## Matching a wanted formation energy within a set of crystals of four elements

The aim is to find, among 12 crystals of four elements, a crystal whose formation energy is -2.0781 eV/atom to within 0.1000 eV/atom. Candidates are calculated one after another using PBEsol in VASP. For each candidate, the mean nearest-neighbour distance has already been calculated. These values are as follows.

| candidate | structure | mean nearest-neighbour distance (Å) |
|---|---|---|
| Mg2GeSnO6 | R3 | 1.9551 |
| TaV2Mn3Sn2 | Amm2 | 2.5684 |
| Y6ZnGaC2 | Fm-3m | 2.6065 |
| LaTaSn2O6 | Fm-3m | 2.2184 |
| BaCaTi2O6 | P4mm | 2.0580 |
| EuZrS2F2 | P4mm | 2.4856 |
| LiLaCdAs2 | Pmmm | 2.7918 |
| LaLuAl2O6 | I-42m | 1.9873 |
| In4BSb2P3 | R3m | 2.4869 |
| Na2TaNbO6 | R-3 | 2.0633 |
| Ba2HfPbO6 | P4/mmm | 2.2599 |
| Zr4AlGaC2 | P-6m2 | 2.4599 |

The selection is guided by a trend seen in earlier results for crystals of four elements: those with a larger mean nearest-neighbour distance tend to have a higher formation energy. For the first candidate, TaV2Mn3Sn2, the formation energy comes out as 0.0259 eV/atom. Being too high, the last result points to a smaller mean nearest-neighbour distance. Na2TaNbO6, with 2.0633 Å, is calculated next and gives -2.6636 eV/atom. A straight line through the last two results puts the target at a mean nearest-neighbour distance of about 2.1733 Å. Of the remaining candidates, LaTaSn2O6 comes closest (2.2184 Å), and it gives -2.1265 eV/atom. Since the value is sufficiently close to the target of -2.0781 eV/atom, this is the crystal that was being looked for. The search required three runs.